## Determination of the biaxial strain in the (001) plane that yields a target density in BaI2 (Pnma)

Using GPAW at the PBE level, we search for the biaxial strain in the (001) plane at which the density of BaI2 (Pnma) equals 4.636 g/cm³ within 0.010 g/cm³. Calculations could be carried out only at 0, +1.5, +3 and +4.5 %.

At +1.5 %, the first result is 4.797 g/cm³.

The value obtained so far is too high. Since stretching a crystal usually lowers its density, the next run used +3 %, which gave 4.711 g/cm³.

A straight line through the last two runs reaches the target at approximately +4.3 %. The nearest available setting, +4.5 %, gives 4.630 g/cm³.

With this result inside the tolerance, the search is complete after three runs in total.